We seek, among 10 crystals of space group P6_3mc, a crystal whose mean nearest-neighbour distance equals 2.753 Å to within 0.050 Å. Each candidate is computed in turn with PET-OMAD-S in UPET.

The mean atomic mass of each candidate is already known and listed below.

```
candidate	mean atomic mass (u)
GaIn3N4	59
SiGeO4	27
TiAlWC	68
MgHgPtSi	112
HgPbTe2	166
BeHgS2	68
TiC	30
SiGe	50
H4NF	6
MgCdSe2	74
```

For crystals of space group P6_3mc, earlier results show that a higher mean atomic mass mostly goes with a larger mean nearest-neighbour distance. This trend guides the choice of the next candidate. The calculation for BeHgS2 comes first and returns 2.190 Å. A higher mean atomic mass is needed, and MgHgPtSi (112 u) is calculated next, returning 2.642 Å. Since the value is too low, HgPbTe2 is tried next, having a higher mean atomic mass of 166 u. It yields 2.894 Å. The search concluded without a match. Based on the results obtained and the rule guiding the selection, the desired crystal should have a mean atomic mass between 112 u and 166 u, yet none of the remaining untried candidates falls within this range. The closest computed value, 2.642 Å, was found for MgHgPtSi.